Adjusting pressure to reach a target lattice parameter a in Co5Ir (Amm2)

For Co5Ir (Amm2), the pressure is varied until the lattice parameter a comes to 4.06 Å within 0.01 Å, with each run calculated by PBE in VASP. The available settings are 0, 1.5, 3 and 6 GPa, and runs at settings in between are not possible.

Starting at 0 GPa, the calculation gives 4.10 Å.
Our value at this stage is too high, and pressure usually shortens the lattice parameters. The next setting is therefore 3 GPa, with a result of 4.08 Å.
Following a linear estimate from the last two results, the target lies near 6.0 GPa, so the next run is at 6 GPa. It gives 4.06 Å.
The search is complete after three runs, since the value meets the tolerance.